Calculations with PBEsol in ABINIT 10.8.3 were used to find the biaxial strain in the (001) plane at which CdZnS2 (P-4m2) attains a density of 4.689 g/cm³, within 0.008 g/cm³. No settings other than -2.4, -1.2, 0, +1.2 and +2.4 % can be used in the calculations.

At +1.2 %, the first calculation yielded 4.569 g/cm³. Because stretching a crystal usually lowers its density, a value that is too low indicates on which side the next setting should lie. Accordingly, -1.2 % was tried, with a result of 4.646 g/cm³. By a linear estimate, the target is reached at about -2.5 %. The run at the nearest setting, -2.4 %, yielded 4.691 g/cm³. The target of 4.689 g/cm³ was thus met within the tolerance, and no further runs were made.